Adjusting the biaxial strain in the (10-10) plane until AlGa5InSb7 (R3m) has the wanted density

At what biaxial strain in the (10-10) plane does AlGa5InSb7 (R3m) reach a density of 4.91 g/cm³, to within 0.01 g/cm³? I run PBE calculations in SIESTA 5.4.2 to answer that. The available runs cover 0, +0.8, +1.6 and +2.4 %, with nothing in between.

My first run is at 0 %. It gives 5.09 g/cm³.

At this point the result is too high, and stretching a crystal usually lowers its density. That points to +0.8 %, and the run there gives 5.03 g/cm³.

A straight line through the last two results points to about +2.40 %. I run +2.4 %, the closest setting available, and it gives 4.92 g/cm³.

This meets the target 4.91 g/cm³ within the tolerance, so no further runs are needed.